### Finding a crystal with a given volume per atom among crystals of space group C2/m

Among 15 crystals of space group C2/m, which one has a volume per atom of 14.1 Å³, within 0.6 Å³? Calculations with PBE in the unnamed code check one candidate at a time. The mean atomic mass of each candidate is already known:

```
candidate,mean atomic mass (u)
Ni3Sn4,93
Nb,93
CdS2,59
Bi2Te3,160
Ta9Al,166
Cd3Hg2O5,82
SiB2,17
CaB6,15
Be3B2,10
Cu,64
ZnO5,24
B2As,32
HfSi3O2,49
Al2O5,19
B5P,14
```

The rule for crystals of space group C2/m is simple. A higher mean atomic mass mostly comes with a larger volume per atom. So mean atomic mass guides the search. The calculation for Bi2Te3 comes first. It gives a volume per atom of 36.7 Å³. Above the target. The next candidate, B5P, has a lower mean atomic mass of 14 u. It gives 8.7 Å³. From the last two results, a straight line points to a mean atomic mass near 42 u. HfSi3O2 is nearest among the rest, at 49 u. It gives 14.3 Å³. This crystal fits. The search stops here.